**Which of the crystals that contain germanium has the wanted maximum zone-centre phonon frequency without LO shift**

We search 8 crystals that contain germanium for one with a maximum zone-centre phonon frequency without LO shift of 504.2 cm⁻¹, within 10.0 cm⁻¹. One candidate at a time is calculated with r2SCAN in the unnamed plane-wave code. The table below lists the mean nearest-neighbour distance for each candidate. These values come from earlier calculations.

| candidate | mean nearest-neighbour distance (Å) |
|---|---|
| LuNi2Ge2 (I4/mmm) | 2.47 |
| SiGe4 (I-4m2) | 2.43 |
| MgGeP2 (I-42d) | 2.38 |
| CaCdGeP2 (P6_3mc) | 2.59 |
| SiGe3O8 (Pmmm) | 1.84 |
| GeSn (NiAs type) | 2.89 |
| LaScGe (I4/mmm) | 3.02 |
| Si11Ge (P3m1) | 2.36 |

For crystals that contain germanium, earlier results give a useful rule: when the mean nearest-neighbour distance is larger, the maximum zone-centre phonon frequency without LO shift is mostly lower. The choice below follows this rule.

The first candidate is SiGe3O8. Its maximum zone-centre phonon frequency without LO shift comes out as 895.8 cm⁻¹. Too high. Following the rule of thumb, we pick LuNi2Ge2, with a larger mean nearest-neighbour distance of 2.47 Å. The result is 268.3 cm⁻¹. From the last two results, a straight line points to a mean nearest-neighbour distance near 2.23 Å. Si11Ge is nearest among those left, with 2.36 Å, and gives 508.8 cm⁻¹. The result lies within the tolerance around the target, which makes this crystal the answer to the search.